## Value of thickness of a film with (110) faces giving a required minimum direct gap for ZnO (zinc blende)

Sought: the thickness of a film with (110) faces at which ZnO (zinc blende) has a minimum direct gap of 1.38 eV, within 0.02 eV. Calculated with PBEsol+D3 in SIESTA. The available settings are limited to 4.8, 6.4, 8.1 and 9.7 Å.

Starting at 6.4 Å gives 1.60 eV. This is too high, and one run does not show which way to go. A second run at 9.7 Å gives 1.37 eV. That is close enough to the target, so the search stops here.